Screening films that contain aluminium for a chosen electron affinity

The task: among 9 films that contain aluminium, find one with an electron affinity of 3.812 eV, give or take 0.030 eV. Each candidate is calculated separately with PBEsol, using VASP 6.6.1.

Earlier calculations give the band gap for each candidate, as listed here.

```json
[
  {"candidate": "AlIn2As3(100)", "crystal structure": "I-4m2", "film": "10.5 Å", "band gap (eV)": 0.69},
  {"candidate": "AlIn2P3(010)", "crystal structure": "Cc", "film": "7.0 Å", "band gap (eV)": 1.49},
  {"candidate": "AlAs(11-20)", "crystal structure": "wurtzite", "film": "6.0 Å", "band gap (eV)": 0.93},
  {"candidate": "Al2In3SbAs4(010)", "crystal structure": "Cm", "film": "8.5 Å", "band gap (eV)": 1.00},
  {"candidate": "AlIn2SbAs2(010)", "crystal structure": "Imm2", "film": "4.3 Å", "band gap (eV)": 0.97},
  {"candidate": "AlGaAsP(11-20)", "crystal structure": "P3m1", "film": "5.9 Å", "band gap (eV)": 0.93},
  {"candidate": "AlH3(100)", "crystal structure": "Pnnm", "film": "8.1 Å", "band gap (eV)": 2.45},
  {"candidate": "AlB3P2N2(010)", "crystal structure": "Cm", "film": "6.1 Å", "band gap (eV)": 0.82},
  {"candidate": "Al3As2P(100)", "crystal structure": "I-4m2", "film": "4.0 Å", "band gap (eV)": 1.89}
]
```

To choose the next candidate, we use a trend from earlier results for films that contain aluminium: where the band gap is larger, the electron affinity is mostly smaller.

First up is AlH3(100), with a result of 2.985 eV. Being below the target, the result points to a smaller band gap. For AlIn2P3(010) (band gap 1.49 eV), the calculation gave 3.893 eV. That's above the target. Next is Al3As2P(100), whose band gap is larger at 1.89 eV, and it gives 3.819 eV. This crystal meets the target, and we have found it after three runs.